### Search among films that contain arsenic for a specified ionisation energy

We sought, among 13 films that contain arsenic, a crystal with an ionisation energy of 5.49 eV, within 0.04 eV. The ionisation energy was calculated for one candidate at a time with LDA in CP2K. All calculations used structures that had been relaxed beforehand with PBE.

For reference, the values of band gap obtained in earlier calculations are summarised below for all candidates.

| candidate | crystal structure | film | band gap (eV) |
|---|---|---|---|
| NaAlAsI(110) | Fmmm | 5.9 Å | 0.652 |
| In5Sb2As2P(11-20) | R3m | 8.9 Å | 0.714 |
| Al3Ga3Bi2SbAs3(010) | Cm | 6.4 Å | 0.190 |
| Al3Ga2As2P3(100) | Imm2 | 4.0 Å | 2.007 |
| Al4GaAs5(11-20) | R3m | 8.1 Å | 1.132 |
| Ga3As2P(010) | Imm2 | 18.0 Å | 0.794 |
| Ga5As2P3(11-20) | R3m | 7.9 Å | 1.114 |
| Ga5AsP4(100) | Imm2 | 5.9 Å | 0.389 |
| Al5SbAs3P(11-20) | R3m | 8.2 Å | 0.957 |
| YZnAsO(100) | P4/nmm | 7.9 Å | 0.877 |
| GaInSbAs(100) | Pmm2 | 10.9 Å | 0.336 |
| Ga5As4P(11-20) | R3m | 4.0 Å | 1.537 |
| In3AsP2(11-20) | P3m1 | 4.3 Å | 1.673 |

The choice of the next candidate draws on earlier results for films that contain arsenic, in which a larger band gap was mostly accompanied by a higher ionisation energy.

The first calculation, for Ga5As4P(11-20), yields an ionisation energy of 5.39 eV.

Since the result is too low, a candidate with a larger band gap was selected, namely In3AsP2(11-20) (1.673 eV), which gives 5.47 eV.

This crystal is therefore the one sought, and the search ends here.